Among 12 crystals that contain bismuth, we look for one whose band gap equals 1.276 eV within 0.100 eV. GPAW 26.7.0 calculates the band gap at the PBEsol level for one candidate at a time. We relax all structures with PBE before these calculations.

Each candidate's mean atomic mass is already known and appears below.

```
candidate          mean atomic mass (u)
NaYBi (I4/mmm)                      107
WBiAs (Pmn2_1)                      156
Na2LiBi3S6 (C2/m)                    73
TlBiTe2 (R-3m)                      167
LuAl2BiO6 (R3)                       53
SrCaMn2Bi4 (P4mm)                   134
HgSiBiN (P3m1)                      113
K2TaBiO6 (P4/mmm)                    56
KHf2BiO6 (Amm2)                      70
SrBiClO2 (Cmcm)                      73
Rb3BiSbCl9 (P3m1)                    65
B3BiO6 (C2)                          34
```

The choice draws on earlier results for crystals that contain bismuth: where the mean atomic mass is higher, the band gap is mostly smaller.

First, SrCaMn2Bi4 yields 0.000 eV.

The value undershoots, so we select NaYBi, whose mean atomic mass of 107 u is lower. This gives 0.000 eV.

That is too low, so the next candidate has a lower mean atomic mass: Na2LiBi3S6, at 73 u. It gives 1.301 eV.

This crystal fits the target of 1.276 eV, and the search stops here.